At what pressure does NiAs (NiAs type) get a lattice parameter a of 3.5318 Å, within 0.0030 Å? Calculations with PBEsol in VASP answer that. Runs were only possible at 0, 2.5, 5, 7.5 and 10 GPa, so the answer is limited to those points.

A first run at 0 GPa yields 3.6011 Å. The value so far is too high. Since pressure usually shortens the lattice parameters, the next setting to try is 5 GPa, which gave 3.5645 Å. The last two results, joined by a straight line, hit the target at roughly 9.5 GPa. So next is 10 GPa, giving 3.5326 Å. With that, the target is met within tolerance and no further runs are needed.

Here are all the runs described above, in the order I made them:

| pressure (GPa) | a (Å) |
|---|---|
| 0 | 3.6011 |
| 5 | 3.5645 |
| 10 | 3.5326 |